At which strain along [100] under uniaxial stress does the volume per atom of BaPbO3 (Imma) come to 15.33 Å³, within 0.01 Å³? We answer this with LDA calculations in VASP. Only the following settings can be computed: -1.5, -1, -0.5 and 0 %.

We start at 0 %. The result is 15.43 Å³. The value so far is too high. We know that stretching a crystal usually gives it more volume. The next setting is therefore -0.5 %. It gives 15.40 Å³.

A linear estimate puts the target at about -1.67 %. The closest setting we can use is -1.5 %. This yields 15.33 Å³. Target reached: at -1.5 %, the value is 15.33 Å³. The search needed three runs.